This search goes through 8 crystals that contain lanthanum to find a density of 6.230 g/cm³ within 0.070 g/cm³. The calculations use PBE in VASP, one candidate at a time.

For all candidates, the mean atomic mass is known in advance, as listed below.

```
candidate            mean atomic mass (u)
LaCl3 (P6_3/m)                      61.31
CsLaTaFeO6 (F-43m)                  60.46
Cs2LaTa2O8 (P4/mmm)                 68.82
LaTiO3 (Pnma)                       46.95
LaYTi2O6 (P4/mmm)                   41.95
La2Ti2O7 (Fd-3m)                    44.14
LaGdPd2Sb4 (P4mm)                  124.50
LaMnCrGe2 (I-4m2)                   78.22
```

Earlier results for crystals that contain lanthanum show that those with a higher mean atomic mass mostly have a higher density. This guides the choice among the candidates. Starting with LaYTi2O6, the result is 5.783 g/cm³. Too low a result calls for a higher mean atomic mass. The candidate LaTiO3, at 46.95 u, gives 6.234 g/cm³. This crystal is the one that was sought. Its value matches the target of 6.230 g/cm³ within the tolerance.